Lattice parameter a of KNaNiF4 (I4mm) as a function of pressure

Goal: find the pressure at which the lattice parameter a of KNaNiF4 (I4mm) reaches 5.4759 Å, within 0.0100 Å. Calculations with PET-OMat-S in UPET 0.3.1 are used to answer this. Runs can be done at 0, 2.5, 5 and 7.5 GPa only.

Starting point 0 GPa yields 5.6826 Å.

With the value too high and the fact that pressure usually shortens the lattice parameters, 5 GPa is the next setting to run. It yields 5.5368 Å.

Drawing a straight line through the two latest results puts the target at about 7.1 GPa, so 7.5 GPa is used as the nearest available setting. Result: 5.4806 Å.

This meets the tolerance. Search finished.